## Identification of a crystal with a prescribed ionisation energy among sheets that contain tellurium

Calculations with PBE+D4 in VASP are used to find, among 10 sheets that contain tellurium, a crystal whose ionisation energy equals 4.7 eV to within 0.1 eV. Only one candidate is calculated at a time. The geometries were not relaxed in these calculations but had been optimized earlier with PBE+D3(BJ).

The band gap of each candidate, known from earlier calculations, is listed in the following table.

```
candidate             form  band gap (eV)
GaTe              3 layers          0.513
Bi4Te3Se3         2 layers          0.536
Bi2Te2Se      single layer          0.905
Bi2Sb2Te3Se3  single layer          0.716
CuTe2Cl           2 layers          0.611
Sb2Te3        single layer          0.749
Ga2TeSe           4 layers          0.650
Bi3SbTe6      single layer          0.920
BiSbTe3       single layer          0.886
BiSb3Te4Se2   single layer          0.700
```

Earlier results for sheets that contain tellurium show that those with a larger band gap mostly have a higher ionisation energy. This was used to guide the choice of candidates.

Starting with Sb2Te3, a value of 4.9 eV is obtained. With the result above the target, CuTe2Cl is selected next for its smaller band gap of 0.611 eV. This yields 5.0 eV. Against the expected tendency, CuTe2Cl gives a value further from the target, so the band gap cannot be the sole criterion. Further calculations are performed. As the value exceeds the target, a candidate with a smaller band gap is chosen, namely GaTe (0.513 eV), which yields 4.7 eV. This crystal is thus the one sought, and no further candidates were calculated. In total, three runs were made.